### Finding the pressure that gives In3TeSeS (Cm) its wanted lattice parameter c

Calculations with PBE+D3(BJ) in the unnamed code tell us at which pressure the lattice parameter c of In3TeSeS (Cm) equals 9.371 Å within 0.030 Å. Only the settings 0, 1.5, 3 and 4.5 GPa are available for a run, and the search stays within them.

The search begins at 1.5 GPa, which gives 9.566 Å. The current result is too high. Since pressure usually shortens the lattice parameters, the next run moves to 4.5 GPa, which gives 9.259 Å. Drawing a straight line through the last two results, we expect the target at about 3.4 GPa. The closest setting we can use is 3 GPa, which yields 9.385 Å. That is close enough to the target of 9.371 Å, and the search ends here.